### Finding the right thickness of a film with (010) faces for a chosen electron affinity in MgZn2CdTe4 (Cm)

The goal is an electron affinity of 3.235 eV for MgZn2CdTe4 (Cm), give or take 0.020 eV. The question is what thickness of a film with (010) faces gets there. We use PBE calculations in VASP to find out. Runs were possible at a fixed set of settings only. These were 4.5, 6.7, 9 and 11.2 Å.

A first calculation at 11.2 Å gives 3.707 eV. With 6.7 Å, the value is 3.579 eV. This setting comes next because the first run, at one end of the range, gave a value that was too high. Only one side was left to try. We keep going the same way, to 4.5 Å. That gives 3.225 eV. That is within the tolerance, and the search ends.

All of these runs are collected in the table below. They appear in the order they were made.

```json
[
  {"thickness (Å)": 11.2, "electron affinity (eV)": 3.707},
  {"thickness (Å)": 6.7, "electron affinity (eV)": 3.579},
  {"thickness (Å)": 4.5, "electron affinity (eV)": 3.225}
]
```